To find which of 9 crystals of two elements had a band gap of 2.2 eV (tolerance 0.2 eV), I calculated the band gap candidate by candidate using the unnamed plane-wave code with LDA.

I started from the shortest interatomic distance values that earlier calculations had produced for the candidates:

```
candidate             shortest distance (Å)
BN (wurtzite)                         1.548
Al2O3 (corundum)                      1.844
MgS (rock salt)                       2.565
InP (zinc blende)                     2.523
CdSe (zinc blende)                    2.601
Mg2Ge (antifluorite)                  2.722
WSi2 (I4/mmm)                         2.571
TiO2 (anatase)                        1.911
PbS (rock salt)                       2.923
```

Earlier results for crystals of two elements showed that those with a larger shortest interatomic distance mostly had a smaller band gap, so I used that to guide the choice. The search began with PbS, for which I got 0.1 eV. The result was below the target, so the next candidate needed a smaller shortest interatomic distance. I chose InP (2.523 Å), which gave 0.6 eV. The result fell short, so the next pick was TiO2, which has a smaller shortest interatomic distance (1.911 Å). That gave 2.1 eV. With this crystal inside the tolerance, the search was complete after three runs.